### Locating a chosen electron affinity within films with (001) faces

The aim of this search is an electron affinity of 0.564 eV within 0.100 eV among 13 films with (001) faces. The electron affinity of each candidate was calculated individually with r2SCAN in GPAW 26.7.0. Prior to these calculations, the crystal structures were relaxed with PBEsol. The table below gives the band gap of every candidate, taken from earlier calculations.

```
candidate       crystal structure                     film  band gap (eV)
Ba5P4(001)                   Pnma                    8.4 Å           1.05
AgCl(001)               rock salt                   13.6 Å           1.48
Sr2Cd3O5(001)                   –  12 Å, Sr at the surface           1.04
BiVO4(001)                 I4_1/a                    5.8 Å           2.94
Rb2CaH4(001)               I4/mmm                   21.9 Å           3.64
TlHgSe(001)                     –   7 Å, Tl at the surface           0.69
CsI(001)                rock salt                    7.6 Å           4.71
GaN(001)                        –   8 Å, Ga at the surface           0.76
Os3Te2Se4(001)                  –   9 Å, Te at the surface           0.31
NaH(001)                rock salt                    7.2 Å           3.74
KNaH2(001)                      –  11 Å, Na at the surface           3.41
Cu4Ag2S3(001)                   –   8 Å, Ag at the surface           0.85
Mg3Ge2O5(001)                   –  10 Å, Ge at the surface           2.20
```

To choose among the candidates, I relied on earlier results for films with (001) faces: in these, the electron affinity is mostly smaller where the band gap is larger. For the first candidate, BiVO4(001), the calculation gives 4.621 eV. To bring the result down, I turned to NaH(001), which has a larger band gap of 3.74 eV. Its result is 0.626 eV. The search therefore ends here, with this crystal as the one sought.